We sought the strain along [1-100] under uniaxial stress at which the mean nearest-neighbour distance of Co (hcp) reaches 2.4378 Å, within 0.0002 Å, using PBEsol calculations in the unnamed code. Within this study, runs can be made at -2.4, -1.6, -0.8 and 0 % and at no other setting.

Our initial setting of 0 % gives 2.4383 Å. At this stage the result was too high. It is known that stretching a crystal usually moves its atoms apart, so -1.6 % was chosen next, giving 2.4303 Å. The target lies between the results at -1.6 % and 0 %, so -0.8 % was tried next. It gives 2.4377 Å. The result agrees with the target of 2.4378 Å within the tolerance, so the search stopped here.